The band gap of SnSe (single layer) depends on the biaxial strain in its plane. We look for the biaxial strain in its plane that gives 1.38 eV, within 0.02 eV. For this we run GLLB-SC calculations in GPAW 26.7.0. Structure relaxation was done separately, with PBEsol. The runs are limited to -2, -1, 0, +1 and +2 %.

The first setting tried is 0 %. It yields 1.43 eV. We are above the target. With one run, the trend is unknown. The next run is at -1 % and gives 1.35 eV. Here the target of 1.38 eV lies between two neighbouring settings, -1 % and 0 %. Neither of their results is within the tolerance. Of the two, -1 % comes closest, at 1.35 eV. Interpolating linearly, the target would be met at about -0.6 %.